# Which of the films with (11-20) faces reaches a chosen ionisation energy

Which of 14 films with (11-20) faces has an ionisation energy of 4.4 eV, within 0.1 eV? We calculate the ionisation energy with PBE in CP2K 2026.2, one candidate at a time. The crystal structures used here come from an earlier relaxation with PBEsol.

The starting point is the band gap of each candidate, which earlier calculations supply as follows.

| candidate | crystal structure | film | band gap (eV) |
|---|---|---|---|
| Al2GaInP4(11-20) | R3m | 3.9 Å | 2.1 |
| SiGe2Sn(11-20) | R3m | 6.2 Å, H-capped | 1.4 |
| AlInCu2O4(11-20) | R-3m | 7.7 Å | 0.2 |
| Al2AsP(11-20) | R3m | 15.8 Å | 1.1 |
| AlInP2(11-20) | R3m | 8.0 Å | 1.5 |
| ScInN2(11-20) | P3m1 | 7.1 Å | 1.4 |
| Zn4CdSeS4(11-20) | R3m | 7.8 Å | 2.2 |
| LiNbO3(11-20) | R-3 | 7.8 Å | 3.8 |
| Ga4SbAsP2(11-20) | R3m | 10.0 Å | 0.6 |
| Al2SbAs(11-20) | P3m1 | 4.2 Å | 1.7 |
| ZnGeAs2(11-20) | R3m | 8.0 Å | 0.2 |
| In3SbAsP(11-20) | P3m1 | 6.5 Å | 0.4 |
| AlAgS2(11-20) | P3m1 | 5.2 Å | 0.9 |
| Cs2NaBr3(11-20) | P-3m1 | 4.7 Å | 4.1 |

Earlier results for films with (11-20) faces show that those with a larger band gap mostly have a higher ionisation energy. This guides the choice of candidates.

1. The search starts with In3SbAsP(11-20). Its ionisation energy is 4.9 eV.
2. Since the result exceeds the target, the next candidate has a smaller band gap. We take AlInCu2O4(11-20) (0.2 eV) and find 4.4 eV.

Here the result agrees with the target of 4.4 eV, which identifies this crystal as the one sought.